# Biaxial strain in the (001) plane needed for a chosen density in TiNbCN (Cm)

Target: a density of 6.663 g/cm³ for TiNbCN (Cm), within 0.010 g/cm³. I vary the biaxial strain in the (001) plane and calculate with PET-MAD-S 1.6, using UPET. My choice is limited to -1.5, -0.75, 0, +0.75 and +1.5 %.

The first run, at +1.5 %, gives 6.477 g/cm³. So far the result is too low. I know that stretching a crystal usually lowers its density. That points to +0.75 %, and there I got 6.538 g/cm³. From a straight line through the last two runs: about −0.79 %. Next run at −0.75 %, the closest I can use. Result: 6.661 g/cm³. That meets the target of 6.663 g/cm³, and I end the search.